Let's find which biaxial strain in the (001) plane brings the band gap of Si2Ge3SnN8 (Pm) to 2.310 eV, within 0.010 eV. The calculations use LDA in CP2K 2026.2. One thing to keep in mind: the structures were relaxed beforehand with a different method, PBEsol. We can only run the calculation at a fixed set of settings, namely -1.6, -0.8, 0, +0.8 and +1.6 %.

So first we try +1.6 %. That gives 2.166 eV. So the opening run was at the edge of the range, and it gave too low a value. There is no room to go further out, which means every remaining candidate is on one side. We take 0 % next and get 2.383 eV. A linear estimate from the last two points puts the target near +0.54 %. So we go to +0.8 %, the closest available setting, and get 2.306 eV. Since this is within the tolerance of the target value, there is no need for another run.